Out of 11 crystals of space group Cm, I wanted one whose effective electron mass came to 0.429 mₑ within 0.060 mₑ. I ran LDA calculations in the unnamed plane-wave code, one candidate after another.

Earlier calculations had given the band gap for every candidate, listed below.

| candidate | band gap (eV) |
|---|---|
| La2YScO6 | 3.447 |
| La3LuO6 | 3.779 |
| Be5CdO6 | 2.472 |
| Mg3Hg2Te3S2 | 0.553 |
| La3ScO6 | 3.502 |
| Li3PSe3S | 1.943 |
| Mg2HgSeS2 | 1.500 |
| ScAlIn2O6 | 2.520 |
| ZnBe5O6 | 4.594 |
| Mg2CdHg2Te3S2 | 0.335 |
| B4P3N | 0.375 |

Among crystals of space group Cm, earlier results showed band gap and effective electron mass mostly rising together: a larger band gap usually meant a larger effective electron mass. This guided the choice. I started with La3LuO6, which gave 1.395 mₑ. Since the value was too high, I went for Mg2HgSeS2, with a smaller band gap of 1.500 eV. It came out at 0.177 mₑ. The last two points, on a straight line, pointed to a band gap of about 1.972 eV. Among the remaining crystals, Li3PSe3S with 1.943 eV was closest. It gave 1.100 mₑ. After three runs, I stopped the search with nothing found. The target was 0.429 mₑ. The results and the search rule put the wanted band gap between 1.500 eV and 1.943 eV, and no candidate left untried had a band gap there. The nearest we got was Mg2HgSeS2, with 0.177 mₑ.